Matching a required minimum direct gap within a set of crystals that contain tin

One candidate at a time, PBE calculations in CP2K give the minimum direct gap of 12 crystals that contain tin, until one reaches 1.929 eV within 0.070 eV. Before these calculations, all structures had been relaxed with rev-vdW-DF2. For all candidates, the mean atomic mass is known beforehand:

| candidate | structure | mean atomic mass (u) |
|---|---|---|
| SnBiSbTe4 | R3m | 137.12 |
| SnPbTe2 | Pmn2_1 | 145.28 |
| PbSnS2 | Pmn2_1 | 97.51 |
| GeSnI2Br2 | R3m | 100.82 |
| CdSn5O6 | P4mm | 66.83 |
| ZrSnS4 | P3m1 | 56.36 |
| GeSnO2 | Pmn2_1 | 55.83 |
| GeSnS2 | Pmc2_1 | 63.86 |
| Sn2S3 | Pnma | 66.72 |
| CdSnO2 | P4mm | 65.78 |
| HfSnO3 | R-3 | 69.04 |
| NbSn2SbO6 | Pmm2 | 54.81 |

The choice of candidate follows a trend from earlier results for crystals that contain tin: where the mean atomic mass is higher, the minimum direct gap is mostly smaller.

First calculated is PbSnS2. Its minimum direct gap comes out as 1.002 eV. With the value too low, GeSnS2 follows, with a lower mean atomic mass of 63.86 u. It yields 1.202 eV. The result is too low, so the next candidate has a lower mean atomic mass: GeSnO2 (Pmn2_1), with 55.83 u. It gives 2.130 eV. Linear estimate from the last two results: a mean atomic mass of about 57.57 u. Nearest candidate left: ZrSnS4, with 56.36 u, giving 1.596 eV. Result of the search: no match. Over four runs, the computed values together with the search rule have placed the expected mean atomic mass between 55.83 u and 56.36 u, and no untried candidate is in that range. The closest value obtained is 2.130 eV for GeSnO2 (Pmn2_1).